The search covers 15 crystals that contain indium, with a target Fermi velocity of 5.71 ×10⁵ m/s and a tolerance of 0.30 ×10⁵ m/s. Calculations are made with LDA in SIESTA 5.4.2, one candidate at a time.

Earlier calculations give the following values of mean nearest-neighbour distance for the candidates.

```
candidate     structure  mean nearest-neighbour distance (Å)
GaInSbP            P3m1                                2.542
InBi             P4/nmm                                3.103
AlInPt     half-Heusler                                2.655
In2Bi      antifluorite                                3.167
YInAu2          Heusler                                2.953
InMo3            P4/mmm                                2.723
LiIn2Rh         Heusler                                2.765
In2CuAg           P-6m2                                2.749
NaIn              Fd-3m                                3.109
InBi          CsCl type                                3.304
InC            P6_3/mmc                                2.202
InAgSe2             R3m                                2.569
In2AsN              R3m                                2.284
InIrP      half-Heusler                                2.608
In2Au      antifluorite                                2.800
```

Earlier results for crystals that contain indium show that those with a larger mean nearest-neighbour distance mostly have a higher Fermi velocity. This is used to guide the choice of candidates.

For GaInSbP, the first candidate, the Fermi velocity comes out as 3.53 ×10⁵ m/s. This is too low, so a crystal with a larger mean nearest-neighbour distance is taken next: In2CuAg, with 2.749 Å. It gives 10.07 ×10⁵ m/s. The linear estimate based on the last two results is a mean nearest-neighbour distance of 2.611 Å. InIrP, with 2.608 Å, is the closest candidate left, and 5.84 ×10⁵ m/s is obtained. This matches 5.71 ×10⁵ m/s within the tolerance, so the search is concluded with this crystal.